Finding the biaxial strain in its plane at which BiSbTe3 (single layer) reaches a chosen mean nearest-neighbour distance

The aim here is a mean nearest-neighbour distance of 3.010 Å for BiSbTe3 (single layer), accurate to 0.001 Å, and the setting to vary is the biaxial strain in its plane. All runs use PET-MAD-S 1.6 in UPET. The calculations are limited to a fixed set of settings, namely -1, -0.5, 0, +0.5 and +1 %, and no values in between are available.

At 0 %, the starting point, the result is 3.007 Å. The value so far is too low. Since stretching a crystal usually moves its atoms apart, the next setting should lie on the side this indicates, and so we take +1 %, which gives 3.012 Å.

A straight line through the last two runs reaches the target at about +0.60 %. The nearest available setting is +0.5 %, and it gives 3.010 Å. This result is within the tolerance, so the search is finished.